The task: find the biaxial strain in the (0001) plane at which InAgO2 (R-3m) has an in-plane stress of 2.05 GPa, to within 0.20 GPa. We compute with PET-MAD-S 1.6+D3(BJ) in UPET 0.3.1. Only -1, -0.5, +0.5 and +1 % are available as settings for the runs.

A first run at +0.5 % returns 0.98 GPa.

The current result is too low. We use the fact that more stretching needs more tensile stress and choose +1 % as the next setting. This run gives 1.93 GPa.

That is close enough to the target 2.05 GPa, and the search ends. It takes two runs in total.